A search is made among 13 crystals that contain zinc for a band gap of 1.987 eV, within 0.090 eV. One candidate at a time is calculated, with LAK in VASP. A separate r2SCAN relaxation preceded these calculations.

The candidates, with their known mean atomic mass:

```
candidate	structure	mean atomic mass (u)
MgZnGeO4	Cm	32
ZnSn4S5	I4/mmm	70
Mg2Zn3O5	Imm2	32
Zn2Cd3HgS6	Cm	72
YZn2	P6_3/mmc	73
ZnTe	P6_3mc	96
ZnSn2Pb3Se6	P4mm	117
ZnCdTe2	R3m	108
Zn2CdO3	Cmc2_1	49
Zn7SeS6	Imm2	52
CaZn3O4	Cm	38
Cu2ZnSnSe4	I-4	78
Zn6SeS5	P3m1	53
```

Among crystals that contain zinc, a higher mean atomic mass has mostly gone with a smaller band gap in earlier results. The choice is guided by this.

The search starts with Cu2ZnSnSe4, for which a band gap of 0.368 eV is obtained. The result is too low, so a crystal with a lower mean atomic mass is taken next: MgZnGeO4, with 32 u. It gives 2.266 eV. A straight line through the last two results puts the target at a mean atomic mass of about 39 u. Of those left, CaZn3O4 comes nearest (38 u) and gives 1.959 eV. This crystal is the one sought, and the search ends.